Our goal here is a shortest interatomic distance of 2.706 Å for W (bcc), within 0.002 Å. We vary the uniaxial strain along z and calculate each setting with LDA in the unnamed plane-wave code. The settings we can actually compute are -3, -2.5, -1.5, -1, -0.5, 0, +1, +1.5, +2, +2.5 and +3 %, and that is the full list.

The first run, at 0 %, gives 2.715 Å. Right now we are too high. Here the physics helps: stretching a crystal usually moves its atoms apart. That points us to -2.5 %, which gives 2.693 Å. We take a linear estimate through the last two runs: about -1.02 %. The nearest available setting, -1 %, gives 2.706 Å. Close enough: the result sits within the tolerance, so the search ends here.